This section asks which biaxial strain in the (001) plane gives SrF2 (fluorite) a volume per atom of 16.55 Å³, within 0.02 Å³, and answers it with PBE+D3(BJ) calculations in GPAW. Calculations can be done at 0, +0.5, +1 and +1.5 % and at no other setting.

Starting at 0 %, the result is 16.45 Å³. It is known that stretching a crystal usually gives it more volume. With the current value too low, the search continues at +1 %, which yields 16.66 Å³.

A straight line through the last two runs reaches the target at about +0.48 %. The nearest setting available is +0.5 %, which gives 16.55 Å³. This is within the tolerance, and the search ends.

All runs described in this section are collected in the following table in the order they were carried out.

```
strain (%)  volume per atom (Å³)
0                          16.45
1                          16.66
0.5                        16.55
```